# Crystals that contain gallium: screening by maximum zone-centre phonon frequency without LO shift

This entry searches 9 crystals that contain gallium for a maximum zone-centre phonon frequency without LO shift of 574.1 cm⁻¹ within 20.0 cm⁻¹. Each candidate is calculated in turn with PET-OMat-S in UPET.

Earlier calculations provide the bulk modulus for all candidates, as shown here.

| candidate | structure | bulk modulus (GPa) |
|---|---|---|
| AlGaIn2Sb3As | Cm | 44 |
| Ga6SbAs5 | Cm | 54 |
| Al2Ga2InN5 | R3m | 162 |
| GaIn5N6 | Pm | 124 |
| Sc2AlGa3N6 | P2/m | 192 |
| Mn2GaAgSe4 | I-42m | 50 |
| Ga2InSb3 | Imm2 | 41 |
| AlGaAg | R-3m | 59 |
| Ga3InSb2N6 | P31m | 102 |

Among crystals that contain gallium, a higher bulk modulus has mostly gone with a higher maximum zone-centre phonon frequency without LO shift in earlier results. The choice of the next candidate relies on this, within crystals that contain gallium only. First candidate: Mn2GaAgSe4, giving 226.6 cm⁻¹. The result falls short of the target. Next is Al2Ga2InN5, whose bulk modulus is higher at 162 GPa, and it gives 786.3 cm⁻¹. Drawing a straight line through the last two results gives a bulk modulus near 120 GPa. GaIn5N6, with 124 GPa, is the closest left and gives 585.8 cm⁻¹. The search stops here, since this crystal meets the target. Total: three runs.